# Crystals of space group P1: selection by formation energy

Question: which of 12 crystals of space group P1 has a formation energy of −1.584 eV/atom, within 0.090 eV/atom? The formation energy is calculated with PBEsol in VASP, one candidate at a time.

Each candidate's volume per atom, as found in earlier calculations, is given in the table.

```
candidate       volume per atom (Å³)
Si22GeSn                       20.65
Zn6AlGa2BN8                    13.27
ZrSi2GeN4O2                    13.67
Ge2SnPbSe2S2                   23.79
Li4SiGeS6                      19.53
Zr3HfS8                        19.74
ZnCu2GeTeSe3                   22.68
Mg4Si2GeSnO12                  11.91
Na8GeSnO6                      15.98
LuScSiGeO7                     12.44
Al2Ga3InSb3As3                 26.62
NaLi3VInO6                     12.19
```

Earlier results for crystals of space group P1 show that those with a larger volume per atom mostly have a higher formation energy. This guides the choice.

The first candidate is Li4SiGeS6. Its formation energy comes out as −0.994 eV/atom. To lower the result, the next crystal has a smaller volume per atom: Na8GeSnO6, 15.98 Å³, giving −1.459 eV/atom. Linear estimate from the last two results: volume per atom about 15.03 Å³. The nearest remaining candidate, ZrSi2GeN4O2 at 13.67 Å³, gives −1.495 eV/atom. With this result the target −1.584 eV/atom is met, and this crystal is the answer.